Tuning the density of Rh2Si (Pnma) through the pressure

Calculations with PBEsol in the unnamed code locate the pressure at which the density of Rh2Si (Pnma) comes to 10.29 g/cm³, accepting a deviation of 0.02 g/cm³. We compute this quantity only at -2, -1, 0, 0.3, 0.7, 1.5, 3, 5, 7.5 and 10 GPa.

The first run, at 0 GPa, gives 9.99 g/cm³. Because pressure raises the density and the present value is too low, we choose 3 GPa as the next setting. It gives 10.11 g/cm³. A linear estimate from the last two runs puts the target near 7.50 GPa, so we run at 7.5 GPa, the closest available setting, and obtain 10.28 g/cm³. With this value inside the tolerance around the target of 10.29 g/cm³, the search concludes.